**C (diamond): finding the strain along [110] under uniaxial stress that gives the wanted minimum direct gap**

For C (diamond), which strain along [110] under uniaxial stress gives a minimum direct gap of 5.25 eV? A result within 0.03 eV counts. We find out with PBEsol in Quantum ESPRESSO 7.5. Pick from -2.4, -1.6, -0.8 and 0 %. Those are the only settings we can run.

First run: at -2.4 %, we get 5.09 eV.
The first run sat at one end of the settings, and the value was too low. There is nowhere to go but the other way. So the next run uses -1.6 %, which gives 5.26 eV.
That falls within the tolerance. We are done after two runs.
If we interpolate between the runs, the value hits exactly 5.25 eV at about -1.647 %.